Among 9 crystals of space group P3m1, we look for a mean nearest-neighbour distance of 1.9418 Å, within 0.0200 Å. Calculations with PET-OMat-S in UPET test the candidates one after another. For every candidate, the mean atomic mass is known in advance:

```
candidate   mean atomic mass (u)
Y2AlInN4                   46.96
AlGaSbP3                   51.90
Mg5HgS6                    42.87
NbCrW3N5                   76.65
PtSi5SnC5                  42.86
Cr7WN8                     41.24
Cd5HgTeSe5                107.09
Ga3AlN4                    36.52
FeCu2Se2S                  62.16
```

Among crystals of space group P3m1, a higher mean atomic mass mostly goes with a larger mean nearest-neighbour distance. Earlier results show this. We use it to pick the next candidate.

We start with Cr7WN8. The result is 2.0110 Å. The value is above the target. Next is Ga3AlN4, with a lower mean atomic mass of 36.52 u. It gives 1.9409 Å. This is within the tolerance. It is the crystal we were looking for.